A crystal with a chosen density among crystals of two elements

Among 10 crystals of two elements, which one has a density of 3.65 g/cm³ to within 0.20 g/cm³? I find out by calculating candidates one by one with PBE+D3, in GPAW.

The mean atomic mass of each candidate is already known and is listed below.

| candidate | structure | mean atomic mass (u) |
|---|---|---|
| VS2 | CdI2 type | 38.35 |
| MoSi2 | I4/mmm | 50.71 |
| CsI | CsCl type | 129.91 |
| TiSi2 | P6/mmm | 34.68 |
| CuO | NiAs type | 39.77 |
| TaS2 | CdI2 type | 81.69 |
| SnS2 | CdI2 type | 60.94 |
| SiO2 | P6_422 | 20.03 |
| SiO2 | P3_221 | 20.03 |
| HfS2 | CdI2 type | 80.87 |

I choose candidates with the help of earlier results for crystals of two elements: in these, the mean atomic mass and the density mostly rise together, so a higher mean atomic mass points to a higher density.

Beginning with TaS2, I get 7.11 g/cm³. To bring the value down I take SiO2 (P6_422), whose mean atomic mass of 20.03 u is lower. It yields 2.36 g/cm³. Drawing a straight line through the two latest results, I expect the target at a mean atomic mass of roughly 36.78 u. Among those left, VS2, at 38.35 u, is nearest, and I obtain 3.74 g/cm³. The search is complete after three runs, since this is the crystal sought.